### Finding the biaxial strain in the (0001) plane that gives LaGa2Rh3 (P6/mmm) a chosen volume per atom

For LaGa2Rh3 (P6/mmm), the question is at which biaxial strain in the (0001) plane the volume per atom reaches 16.82 Å³, within 0.04 Å³. Calculations with PBEsol in VASP 6.6.1 answer it one run at a time. Only the following settings can be computed: -2, -1, 0, +1 and +2 %.

The search opens at 0 %, with a result of 17.13 Å³. It is known that stretching a crystal usually gives it more volume. Because the result obtained so far is too high, the next run uses −2 %, and it yields 16.73 Å³. One of the runs at −2 % and 0 % is above the target and the other below it. A run at −1 %, in between, gives 16.93 Å³. No available setting hits the target. The neighbouring settings −2 % and −1 % bracket 16.82 Å³, yet both results miss it by more than the tolerance allows. The nearest is −2 %, which gives 16.73 Å³, and a linear estimate between them places the target at roughly −1.5 %.